Runs with PBEsol in SIESTA are used to determine the pressure at which Li2BiSbS4 (Pmma) has a density of 4.728 g/cm³, within 0.005 g/cm³. Calculations are available only at 0, 0.5, 1 and 1.5 GPa.

Starting at 0.5 GPa, the result is 4.765 g/cm³.

At this stage the result is too high. It is known that pressure raises the density, so the search moved to 0 GPa, which gave 4.728 g/cm³. That is close enough to the target of 4.728 g/cm³, and the search stops after two runs.